The question here is which biaxial strain in the (010) plane gives Pb2TeSe (Pm) a minimum direct gap of 0.85 eV, to within 0.02 eV. Calculations with HSE06@PBE, run in GPAW, are used to answer it. All calculations start from structures that were relaxed earlier with r2SCAN. We can perform runs at -3, -1.5, 0, +1.5 and +3 %, but at no other settings.

Starting at -1.5 %, the result is 0.72 eV. The value is too low so far. To learn how it responds, the next run is at +1.5 %, giving 0.93 eV. A linear estimate from the last two points puts the target near +0.4 %, so the run is made at 0 %, the closest setting available, and gives 0.84 eV. The deviation from the target is now within the tolerance. The search therefore ends after three runs.